For HfTiW2Si4 (Pmm2), which biaxial strain in the (001) plane brings the volume per atom to 15.20 Å³, within 0.03 Å³? We calculate it with LDA, using VASP. The available runs are at -1.2, 0, +1.2 and +2.4 % only.

At 0 % the result is 15.02 Å³.

So far the result is too low. The physics helps here: stretching a crystal usually gives it more volume. Following that, we run +2.4 % and obtain 15.40 Å³.

A straight line through the last two runs reaches the target at about +1.1 %. The nearest available setting is +1.2 %, and it gives 15.22 Å³.

This is close enough to 15.20 Å³, within the tolerance. The search ends after three runs.